Tuning the electron affinity of SiO2 (rutile) by thickness of a film with (100) faces

The question here concerns SiO2 (rutile): for what thickness of a film with (100) faces is its electron affinity equal to 3.896 eV, within 0.007 eV? I address it with PBEsol, as implemented in VASP. The available data are limited to the settings 6.3, 10.5, 14.7 and 18.9 Å.

At 6.3 Å, the starting point, the result is 4.111 eV. I began at one end of the range of settings, and the result there was too high. All remaining candidates lie on the opposite side, so the second run uses 14.7 Å. It gives 3.898 eV. This meets the target of 3.896 eV within the tolerance, which concludes the search.